## Finding the thickness of a film with (110) faces for a target minimum direct gap in AlAs (zinc blende)

The goal is a minimum direct gap of 2.227 eV for AlAs (zinc blende), within 0.050 eV. The setting varied is the thickness of a film with (110) faces. Calculations use HSE06@PBE in GPAW 26.7.0. The calculations start from structures that had already been relaxed with PBE. Runs are possible only at the following settings: 6.1, 10.1, 14.2 and 18.2 Å.

Run one uses 10.1 Å. It yields 1.982 eV.

The target is higher than this result. A second point is needed to find the direction. At 18.2 Å, the value is 2.239 eV.

The result is close enough to the target. The search finishes after two runs.